## The maximum zone-centre phonon frequency without LO shift of crystals with the rock-salt structure: selection of a crystal with the wanted value

From 13 crystals with the rock-salt structure, a crystal with a maximum zone-centre phonon frequency without LO shift of 441.16 cm⁻¹, within 10.00 cm⁻¹, is to be found. Candidates are calculated singly with PET-OMAD-S in UPET. Each candidate is listed below together with its known mean atomic mass.

```
candidate  mean atomic mass (u)
VSi                          40
ScBi                        127
YSe                          84
CaTe                         84
SrO                          52
KH                           20
BaTe                        132
AlN                          20
MgTe                         76
CaO                          28
LiH                           4
SrTe                        108
SrSe                         83
```

Among crystals with the rock-salt structure, a higher mean atomic mass has mostly been found together with a lower maximum zone-centre phonon frequency without LO shift in earlier calculations, and the search is guided accordingly.

For CaTe, the first candidate, the maximum zone-centre phonon frequency without LO shift comes out as 160.83 cm⁻¹.

The result is too low. LiH, whose mean atomic mass is lower at 4 u, follows and gives 540.87 cm⁻¹.

A straight line through the last two results puts the target at a mean atomic mass of about 25 u. CaO comes nearest among those left (28 u) and gives 269.02 cm⁻¹.

This is too low, so a crystal with a lower mean atomic mass is taken next: KH, with 20 u. It gives 441.59 cm⁻¹.

This matches 441.16 cm⁻¹ within the tolerance, so the search is concluded with this crystal.